This section searches for the biaxial strain in the (0001) plane that gives ZnS (P6_3mc) a minimum direct gap of 2.019 eV, with a tolerance of 0.010 eV. All runs use PBEsol, as implemented in GPAW. The available settings are limited to -0.8, 0, +0.8 and +1.6 %.

The first run, at 0 %, gives 2.095 eV.

The result is too high. With only one point the direction is unknown, so the next run is at -0.8 %, giving 2.111 eV.

The change took the value away from the target, so +0.8 % is tried next, with 2.013 eV.

This meets the target of 2.019 eV within the tolerance, and no further runs are needed.

Interpolating between the runs gives about +0.741 % for exactly 2.019 eV.

The following table collects every run described above, ordered as they were carried out.

| strain (%) | minimum direct gap (eV) |
|---|---|
| 0 | 2.095 |
| -0.8 | 2.111 |
| 0.8 | 2.013 |